# Finding the strain along [010] under uniaxial stress that gives BiSbO4 (Cmmm) the wanted static permittivity

We want the strain along [010] under uniaxial stress at which BiSbO4 (Cmmm) has a static permittivity of 27.2, within 0.3. The calculations for this are done with PBE in VASP. Only the settings 0, +0.8, +1.6 and +2.4 % can be used for the runs, so we have to pick from this list.

The first run, at +2.4 %, gives 30.4. Here is what we know so far: the first run used the end of the range, and its value is too high. The remaining settings all lie on one side of it. Trying +1.6 % next, we get 27.0. This falls within the tolerance, so the search is finished. Between the runs, the value should pass 27.2 at about +1.647 %, if we interpolate.